Mean nearest-neighbour distance of Al8In2Sb5P5 (Cm) as a function of share of Sb replaced by As

The aim is to establish the share of Sb replaced by As for which the mean nearest-neighbour distance of Al8In2Sb5P5 (Cm) lies within 0.003 Å of 2.442 Å. To this end, runs at several settings were made with PBE in VASP. The available settings are restricted to 0, 20, 60, 80 and 100 %, and no intermediate values can be computed.

The search begins at 60 %, where the value obtained is 2.454 Å. This is too high. Since a single run does not show in which direction to proceed, a second run is made at 100 %. It gives 2.431 Å.

On a linear estimate from the preceding two runs, the target should be met near 81 %. The next run is at 80 %, the nearest setting available, and gives 2.441 Å. The result is thus close enough to the target, and the search is complete after three runs.

The following table gives all runs in the order in which they were made.

| share replaced (%) | mean nearest-neighbour distance (Å) |
|---|---|
| 60 | 2.454 |
| 100 | 2.431 |
| 80 | 2.441 |